Among 11 crystals that contain aluminium, a crystal with an estimated Vickers hardness of 12.52 GPa, within 0.30 GPa, is sought. The candidates are calculated individually with LDA in VASP 6.6.1.

Values of the bulk modulus, known from earlier calculations, are listed for all candidates below.

| candidate | structure | bulk modulus (GPa) |
|---|---|---|
| Al2AsP | R3m | 82.1 |
| AlGa4As3P2 | R3m | 80.8 |
| Al4GaAs5 | Imm2 | 75.2 |
| Al4Sb2AsP | I-4 | 67.9 |
| GaAlSb2 | P-4m2 | 56.1 |
| Al5SbAs2P2 | I-4m2 | 75.7 |
| InAlN2 | Pmn2_1 | 172.4 |
| Al5GaN6 | P31m | 209.8 |
| Al2GaSbP2 | P3m1 | 72.5 |
| AlBP2 | R3m | 111.7 |
| Al2GaSbAs2 | P3m1 | 65.7 |

Among crystals that contain aluminium, a higher bulk modulus has in earlier results mostly gone together with a higher estimated Vickers hardness. The search makes use of this tendency.

GaAlSb2 is calculated first. Its estimated Vickers hardness is 4.74 GPa.

The value lies below the target. Moving to a higher bulk modulus, the next choice is InAlN2 (bulk modulus: 172.4 GPa), with the result 12.61 GPa.

Since the value is sufficiently close to the target of 12.52 GPa, this is the crystal that was being looked for. The search required two runs.